The aim is to find the biaxial strain in the (001) plane that gives Zn3Hg2Te5 (I-4m2) a density of 6.80 g/cm³, to within 0.01 g/cm³. We run calculations with PBEsol in Quantum ESPRESSO to find it. Only the following settings are possible for the runs: -3, -1.5, 0, +1.5 and +3 %.

The first run is at 0 %. It gives 6.71 g/cm³. It is known that stretching a crystal usually lowers its density. The current value is too low, so the next setting was −3 %. This run gave 6.88 g/cm³.

From the last two runs, a straight line puts the target near −1.6 %. We use −1.5 %, which is nearest. This gives 6.80 g/cm³. This result is within the tolerance. The search took three runs in total.